PBEsol calculations in GPAW 26.7.0 locate the biaxial strain in the (001) plane that gives CuO (P4_2/mmc) a Fermi velocity of 2.89 ×10⁵ m/s, within 0.01 ×10⁵ m/s. Before these runs, PBE relaxes each crystal structure. The setup permits calculations at -4.5, -3, -1.5 and 0 % and at no other settings.

The search begins at 0 %, which gives 3.06 ×10⁵ m/s.

The search opens at the extreme end of the range, and the result there is too high. That leaves settings on one side only. We run -3 % next and obtain 2.94 ×10⁵ m/s.

From the last two runs, a linear estimate gives about -4.2 %. The closest setting is -4.5 %, and it gives 2.90 ×10⁵ m/s.

That meets the target of 2.89 ×10⁵ m/s within the tolerance, and the search stops.

The table below gives the full sequence of runs, in the order in which we made them.

```
strain (%)  mean Fermi velocity (×10⁵ m/s)
0                                     3.06
-3                                    2.94
-4.5                                  2.90
```